Target: a density of 5.565 g/cm³ for Si4Ge3Sn4C5 (P3m1), to within 0.020 g/cm³. Variable: pressure. Calculations: LDA, CP2K. Calculations are available only at 0, 1.5, 3 and 6 GPa.

Starting at 0 GPa, the value obtained is 5.487 g/cm³. It is known that pressure raises the density. As the value so far is too low, the search continued with 1.5 GPa. The result was 5.574 g/cm³. The deviation from the target 5.565 g/cm³ is within the tolerance, so the search stops here.